Among 11 crystals of space group R3m, we seek one whose elastic constant C13 equals 97.4 GPa within 3.0 GPa, evaluating the candidates one after another with PET-MAD-S 1.6 in UPET. The table below gives the mean nearest-neighbour distance of each candidate, taken from earlier calculations.

| candidate | mean nearest-neighbour distance (Å) |
|---|---|
| Ga3Pt2Sn | 2.58 |
| ZnHg4Se5 | 2.61 |
| Al2GaInSb4 | 2.68 |
| CdPbP2 | 2.57 |
| YSc2InN4 | 2.30 |
| Al8Sb3AsP4 | 2.44 |
| SiSn3C | 2.32 |
| NaAgBrCl | 2.83 |
| Al2Ga2InSb5 | 2.68 |
| TaRe3Te4S4 | 2.49 |
| Ti2Si3C5 | 1.91 |

Since earlier results for crystals of space group R3m show a larger mean nearest-neighbour distance mostly accompanying a lower elastic constant C13, the search among them relied on this tendency.

The first calculation, for Al2Ga2InSb5, yields 25.8 GPa. Since the result lies below the target, we turn to a crystal with a smaller mean nearest-neighbour distance, namely Ti2Si3C5 (1.91 Å), which yields 97.1 GPa. Since this result lies within the tolerance, the crystal is the one sought, and no further candidates were needed.